## Selection of a crystal with a specified mean nearest-neighbour distance from crystals of space group R3m

The question addressed was which of 11 crystals of space group R3m attains a mean nearest-neighbour distance of 2.60 Å, within 0.03 Å. The mean nearest-neighbour distance was calculated successively for single candidates, using MACE-MPA-0 with MACE 0.3.16.

The following table lists the candidates together with their known mean atomic mass.

```
candidate    mean atomic mass (u)
Si7Pb                          50
Ca2MgZn2O5                     32
GeBiSbTe4                     131
Mg2SeS                         40
VWC2                           65
Ni2Cu3AgSn2                    82
GaB3Sb3P                       62
ZnSiN2                         30
ZrGe2SnO6                      45
GaSbAs2                        85
AlIn4As3P2                     77
```

The selection is guided by earlier results for crystals of space group R3m, in which a higher mean atomic mass mostly went with a larger mean nearest-neighbour distance.

The first candidate was GeBiSbTe4, for which a mean nearest-neighbour distance of 3.01 Å was obtained. Since the last result was too high, a candidate with a lower mean atomic mass was taken. For GaSbAs2 (85 u), 2.58 Å was obtained. This crystal meets the tolerance and is recorded as the result of the search, which required two runs.